Finding the wanted volume per atom among crystals of three elements

Goal: among 9 crystals of three elements, one with a volume per atom of 27.83 Å³, within 0.70 Å³. The volume per atom is calculated per candidate with rVV10 in the unnamed plane-wave code.

The following table gives the known mean atomic mass for each candidate.

```
candidate  structure  mean atomic mass (u)
MgH2O2         P-3m1                  11.7
Ge2BrN        Pmn2_1                  59.8
Ge2TeS        Pmc2_1                  76.2
GeSb2Se4       I-4m2                  90.3
Si2GeC3         P3m1                  27.5
W2Te3Se           Cm                 138.2
ZrWS4           P2/m                  67.2
MnH2O2          C2/m                  17.8
Pt2SeS3         P3m1                  94.2
```

Among crystals of three elements, a higher mean atomic mass has mostly gone with a larger volume per atom in earlier results. The search uses this to choose candidates. The first candidate is Ge2TeS. Its volume per atom comes out as 26.49 Å³. Since the value is below the target, the next choice is GeSb2Se4, whose mean atomic mass is higher at 90.3 u. The result is 27.50 Å³. This crystal is the one that was looked for, and the search ends.